**Target shear modulus within crystals that contain nitrogen**

Goal: find which of 15 crystals that contain nitrogen has a shear modulus of 138.58 GPa, within 4.00 GPa. The shear modulus is calculated for one candidate at a time with PBE in the unnamed code.

Earlier calculations give the volume per atom of every candidate:

\begin{tabular}{lrr}
\hline
candidate & structure & volume per atom (Å³) \\
\hline
ZrHfCrN3 & I4mm & 11.24 \\
YAlInN3 & P3m1 & 12.09 \\
ZrSiN2O & P2\_1 & 16.08 \\
Sc5In2N7 & C2/m & 11.92 \\
TaNbN2 & P-3m1 & 10.91 \\
Al2Ga3InN6 & Cm & 12.03 \\
Sc3GaN4 & R-3m & 11.04 \\
YSc4AlN6 & Cm & 11.64 \\
Sc6In2CN & Fm-3m & 18.35 \\
ScGa5N6 & P3m1 & 12.23 \\
HfTi2N3 & P2\_1/m & 10.38 \\
TaN & rock salt & 10.77 \\
TaNb2N3 & R32 & 10.94 \\
ScInN2 & Fd-3m & 12.26 \\
Ga3AlN4 & C2/m & 9.40 \\
\hline
\end{tabular}

In crystals that contain nitrogen, volume per atom is a useful guide, since earlier results mostly pair a larger volume per atom with a lower shear modulus. The first candidate is ScInN2. Its shear modulus comes out as 99.90 GPa. Since the value is too low, HfTi2N3 is tried next for its smaller volume per atom of 10.38 Å³. It gives 166.65 GPa. Linear estimate from the last two results: a volume per atom of about 11.17 Å³. Next is ZrHfCrN3 (11.24 Å³), the closest left, with 138.98 GPa. This is the crystal sought, and the search ends.